The target was a mean nearest-neighbour distance of 1.8120 Å, within 0.0004 Å, for Hf4Si2GeSnO16 (P-4m2), to be reached by choosing the strain along [001] under uniaxial stress. The calculations were done with MACE-MPA-0 in MACE. Runs were possible only at -1.6, -0.8, 0, +0.8 and +1.6 %.

The first run, at 0 %, gave 1.8097 Å.

The last value was too low. The next setting, +0.8 %, was taken from the side indicated by the fact that stretching a crystal usually moves its atoms apart, and the run gave 1.8119 Å. Since this lay within the tolerance, the search was complete.